## Search among crystals of space group P6/mmm for a target Debye temperature

The task is to pick out, from 13 crystals of space group P6/mmm, a crystal whose Debye temperature is 1164 K within 20 K. Candidates are run one after another with PBEsol in the unnamed plane-wave code. Table of mean nearest-neighbour distances for the candidates, taken from earlier calculations:

```
candidate  mean nearest-neighbour distance (Å)
HfAl2                                   2.6913
CdRe3Ge2                                2.6184
HfNbB4                                  2.0181
Sc                                      3.0063
Cu2Mo                                   2.4409
YB2                                     2.1558
ThCo2H2                                 1.9306
TiCu2                                   2.4521
ZrCo6Si6                                2.3502
ThRu3Si2                                2.5449
Mn3ZnGe2                                2.4585
VB2                                     1.9069
Ni3Sn2Sb                                2.6081
```

Guide for the search: among crystals of space group P6/mmm, the mean nearest-neighbour distance and the Debye temperature have mostly moved in opposite directions in earlier results, a larger mean nearest-neighbour distance going with a lower Debye temperature. First candidate: Cu2Mo, Debye temperature 437 K. That is below the target. Moved to a smaller mean nearest-neighbour distance with VB2, at 1.9069 Å. Result: 1162 K. This is the crystal sought (target 1164 K). Search stopped after two runs.